**Finding the strain along [001] under uniaxial stress at which SnSeS (P2/m) attains a chosen minimum direct gap**

At what strain along [001] under uniaxial stress does SnSeS (P2/m) reach a minimum direct gap of 0.78 eV, within 0.02 eV? I addressed this with a series of PBEsol+D3(BJ) calculations in PySCF. The structures used here had been relaxed with PBE+D3(BJ) in advance. Calculations can be carried out only at the following settings: 0, +1, +2 and +3 %.

I began at +2 % and obtained 0.81 eV.

With the result above the target and no direction yet known, I tried +1 % next, which gave 0.90 eV.

The last step moved the wrong way, so I next tried +3 %, on the other side, which gave 0.72 eV.

For the adjacent settings +2 % and +3 %, the results enclose 0.78 eV but remain outside the tolerance. I found the closest agreement for +2 %, with 0.81 eV. Linear interpolation between +2 % and +3 % suggests that the target corresponds to about +2.3 %.